The task is to find the pressure at which AlGaPN (P3m1) has a lattice parameter c of 11.514 Å. A deviation of 0.010 Å is allowed. Each run uses PBEsol in VASP. The calculations can be done only at 0, 1.5, 3 and 6 GPa.

We start at 0 GPa. The result is 11.612 Å.
Our value is too high. It is known that pressure usually shortens the lattice parameters. This points to 1.5 GPa as the next setting. With 1.5 GPa, the value is 11.576 Å.
A straight line through the last two runs reaches the target at about 4.1 GPa. The nearest available setting is 3 GPa. It gives 11.544 Å.
The direction was right, but the step was too small. The next run is at 6 GPa. The result is 11.487 Å.
The settings 3 GPa and 6 GPa are neighbours. The target of 11.514 Å lies between their results. Neither result is within the tolerance. The closer one is 6 GPa, with 11.487 Å. A straight line between the two results reaches 11.514 Å at about 4.6 GPa.